Using PBEsol in GPAW 26.7.0, I search for the biaxial strain in the (001) plane that gives GeSnTeSe (Amm2) a volume per atom of 25.85 Å³, with a tolerance of 0.06 Å³. Calculations can be run at -2.25, -1.5, -0.75 and 0 %, but not at values in between or beyond these.

The first run, at 0 %, gives 26.21 Å³. At this point the result was too high. It is known that stretching a crystal usually gives it more volume, so the next run used −1.5 % and gave 25.45 Å³.

From the last two runs, a linear estimate gives roughly −0.71 %. I use −0.75 %, as close as the settings allow, and get 25.83 Å³. The search is complete after three runs, as the result falls within the tolerance.